For Al6CoCu4Ir (P2/m), the pressure is varied until the volume per atom comes within 0.050 Å³ of 13.140 Å³, with each setting calculated in the chgnet package at the CHGNet 0.3.0 level. Runs are restricted to the settings 0, 4, 8 and 12 GPa.

A first calculation at 0 GPa yields 13.938 Å³. Because pressure lowers the volume per atom and the current value is too high, 8 GPa is chosen for the next run. It yields 13.149 Å³. This result is accepted as within the tolerance, and the search is concluded.